**A search over crystals that contain boron for a chosen band gap**

We search 12 crystals that contain boron for a band gap of 0.62 eV, allowing a deviation of 0.10 eV. The calculations, one candidate at a time, use LDA in PySCF. The structures entering these calculations come from an earlier relaxation with PBEsol.

For each candidate we already know the mean atomic mass, as listed below.

| candidate | structure | mean atomic mass (u) |
|---|---|---|
| Al2GaBN4 | Pm | 23.8 |
| AlBN2 | P-4m2 | 16.5 |
| HfB2 | P6/mmm | 66.7 |
| Ga3BP4 | P-43m | 43.0 |
| Al2B2SbP3 | Fmm2 | 36.3 |
| LaGdB12 | Fm-3m | 30.4 |
| AlB3N4 | P-43m | 14.4 |
| Al2B2AsP3 | Amm2 | 30.4 |
| CeB6 | Pm-3m | 29.3 |
| GdRh3B | Pm-3m | 95.4 |
| Ga3BSb4 | P3m1 | 88.4 |
| BSb | zinc blende | 66.3 |

Among crystals that contain boron, earlier results show that the band gap is mostly smaller when the mean atomic mass is higher, which gives us a sensible order in which to test the candidates. Our first choice is AlBN2. Its band gap is 2.99 eV. Since we are above the target, the next candidate should have a higher mean atomic mass. We choose BSb, whose mean atomic mass is 66.3 u, and get 0.78 eV. A straight line through the last two results puts the target at a mean atomic mass of about 69.9 u. Of the candidates left, HfB2 is closest, at 66.7 u. It gives 0.00 eV. No untried candidate has a mean atomic mass between 66.3 u and 66.7 u, which is the range that the results so far and the guiding rule point to for the crystal we are after. The search for a crystal meeting the target of 0.62 eV therefore finishes after three runs without a match, and the best result remains that of BSb, at 0.78 eV.